**Adjusting biaxial strain in the (001) plane to obtain a given volume per atom for Ga2O3 (C2/m)**

At which biaxial strain in the (001) plane does the volume per atom of Ga2O3 (C2/m) come to 10.82 Å³, within 0.02 Å³? I settle this with GFN1-xTB calculations in tblite 0.8.0. The protocol allows runs at -2.4, -1.6, -0.8 and 0 % and at no other settings.

Run 1 is at 0 %. It gives 11.18 Å³.

The result so far is too high. Since stretching a crystal usually gives it more volume, I move to -0.8 %, which gives 11.06 Å³.

The linear estimate from the last two runs is about -2.40 %. The closest setting is -2.4 %. It gives 10.81 Å³.

That meets the target of 10.82 Å³ within the tolerance, and the search ends after three runs.